### Finding the share of P replaced by As that gives Ta2WMoP4 (Cm) a target lattice parameter c

At what share of P replaced by As does the lattice parameter c of Ta2WMoP4 (Cm) come to 8.6152 Å, within 0.0040 Å? To find out, we ran MACE-MPA-0 calculations in MACE at several settings. Only the settings 0, 8.33, 12.5 and 25 % are available for runs, so the search is limited to these.

A first run at 0 % comes out at 8.5758 Å. Since the extreme setting we began with gave a value that was too low, the search could only proceed in one direction. Running 8.33 % next gave 8.6002 Å. A linear estimate based on the last two runs suggests about 13.5 %, so the next run is at 12.5 %, which comes out at 8.6128 Å. This meets the tolerance, and the search is finished.